Target: a mean nearest-neighbour distance of 2.570 Å for WSi2 (I4/mmm), within 0.002 Å. The thickness of a film with (001) faces is varied in PBEsol runs with GPAW. Runs are possible only at 3.9, 7.8, 11.7 and 15.7 Å.

Starting at 7.8 Å gives 2.551 Å. The result is too low. To find the direction, a second run is made at 3.9 Å, which gives 2.520 Å.

Wrong direction. Next is 11.7 Å, on the other side, which gives 2.561 Å. The step helped but was too small, so 15.7 Å is tried next and gives 2.569 Å. This is within tolerance of the target, so the search ends.